For C (diamond), the task is to find the strain along [110] under uniaxial stress at which the mean nearest-neighbour distance comes to 1.531 Å, give or take 0.001 Å. The runs were done with PBEsol in VASP 6.6.1. One thing to be aware of is that the setting cannot be varied freely. Runs are possible at -1.5, -1, -0.5 and 0 % and at no other values.

Starting at −1.5 %, the value is 1.527 Å. The current result is too low, and stretching a crystal usually moves its atoms apart. Putting those two together, the next setting to try was −1 %. It gave 1.531 Å. Since this is within the tolerance, the search is finished, with two runs in total.